## Screening films that contain cobalt for a target surface energy

Of 11 films that contain cobalt, which reaches a surface energy of 3.384 J/m² (tolerance 0.080 J/m²)? Each candidate is calculated in turn with LDA in GPAW 26.7.0.

Known mean nearest-neighbour distance per candidate, taken from previous calculations:

| candidate | crystal structure | film | mean nearest-neighbour distance (Å) |
|---|---|---|---|
| CoSi2(111) | fluorite | 9.2 Å | 2.28 |
| ScCoSi(010) | Pnma | 3.9 Å | 2.27 |
| Ga2CoRu(110) | P4/mmm | 6.2 Å | 2.45 |
| InCoCuAu(110) | F-43m | 4.3 Å | 2.55 |
| Al3CoAu(11-20) | P3m1 | 6.1 Å | 2.42 |
| Al2CoRu(001) | P2_1 | 9.3 Å | 2.40 |
| CoB(001) | Pnma | 7.7 Å | 1.89 |
| Al2CoCu(110) | P4/mmm | 8.0 Å | 2.41 |
| Al3Co(111) | Cu3Au type | 10.8 Å | 2.53 |
| CoPd(10-10) | P-3m1 | 4.5 Å | 2.42 |
| Co2NiGe2(11-20) | P3m1 | 5.7 Å | 2.32 |

Guide for the search: in films that contain cobalt, earlier results pair a larger mean nearest-neighbour distance mostly with a lower surface energy.

The first candidate, InCoCuAu(110), gives 1.353 J/m².

A smaller mean nearest-neighbour distance should raise the result. Candidate CoB(001) (1.89 Å) gives 3.816 J/m².

Since the value is above the target, CoSi2(111) follows, with its larger mean nearest-neighbour distance of 2.28 Å. It gives 1.841 J/m².

Since the value is below the target, ScCoSi(010) follows, with its smaller mean nearest-neighbour distance of 2.27 Å. It gives 2.238 J/m².

No crystal found. The results and the search rule place the mean nearest-neighbour distance of the wanted crystal between 1.89 Å and 2.27 Å. None of the remaining untried candidates lies in that interval. Nearest value: 3.816 J/m², for CoB(001).